Which of 11 crystals of space group I-4 has a volume per atom of 20.8 Å³, within 0.9 Å³? We calculate the volume per atom with LDA in CP2K 2026.2, one candidate after another. For all candidates, the mean atomic mass is known in advance, as the following table shows.

| candidate | mean atomic mass (u) |
|---|---|
| AlGaCuAgTe4 | 97.32 |
| YInAg2Te4 | 116.23 |
| LaYV2O8 | 38.14 |
| CaMgGaAgSe4 | 69.73 |
| In2HgTe4 | 134.38 |
| ZnSi2GeN4 | 31.28 |
| Ga2HgTe4 | 121.49 |
| AlGaCu2S4 | 44.00 |
| Zn2SiGeP4 | 44.42 |
| Mg2SiSnN4 | 31.43 |
| Al2HgTe4 | 109.28 |

The choice follows a trend from earlier results for crystals of space group I-4: where the mean atomic mass is higher, the volume per atom is mostly larger as well.

Our first calculation, for ZnSi2GeN4, gives a volume per atom of 10.9 Å³. To bring the result up, we take a crystal with a higher mean atomic mass, namely CaMgGaAgSe4 at 69.73 u. Its result is 26.5 Å³. From a linear estimate through the last two results, the target lies at a mean atomic mass of about 55.68 u. The closest remaining crystal, Zn2SiGeP4 (44.42 u), gives 18.7 Å³. After three runs, the search ends without a match. The results so far and the rule that guides the search place the wanted crystal at a mean atomic mass between 44.42 u and 69.73 u, yet none of the untried candidates falls in this range. The closest result is that of Zn2SiGeP4, at 18.7 Å³.